Goal: the biaxial strain in the (100) plane that brings the volume per atom of AlGa4InP6 (Cm) to 21.267 Å³, within 0.020 Å³. Each run is a calculation with PBEsol in VASP. For reference, the settings that can be run are 0, +0.5, +1 and +1.5 %. Values in between cannot be computed directly.

First run: at 0 %, the value is 20.965 Å³.

So far the result is too low. It is known that stretching a crystal usually gives it more volume. That points to +1 % as the next setting, and it gives 21.256 Å³. This meets the target of 21.267 Å³ within the tolerance, which ends the search.